At which strain along [001] under uniaxial stress does the volume per atom of TiCrN2 (P4/mmm) reach 9.431 Å³, within 0.010 Å³? Calculations with r2SCAN in VASP 6.6.1 answer this. Runs are possible only at 0, +1.2, +2.4 and +3.6 %.

The first run, at 0 %, gives 9.277 Å³. So far the value is too low. It is known that stretching a crystal usually gives it more volume. This points to +2.4 % as the next setting. The result is 9.431 Å³. This matches the target of 9.431 Å³ within the tolerance. The search stops here.